Calculations with PBEsol in VASP are used to find the biaxial strain in the (110) plane at which Ba2ZrHfO6 (P4/mmm) has a mean nearest-neighbour distance of 2.2276 Å, to within 0.0020 Å. Calculations are available for -2.4, -1.6, -0.8 and 0 % only.

At 0 %, the first run yields 2.2490 Å.

So far the value is too high. -1.6 % is tried next, since stretching a crystal usually moves its atoms apart. It gives 2.2274 Å.

The target is thus met within the tolerance after two runs.

For exactly 2.2276 Å, interpolation between the runs suggests a setting of about -1.585 %.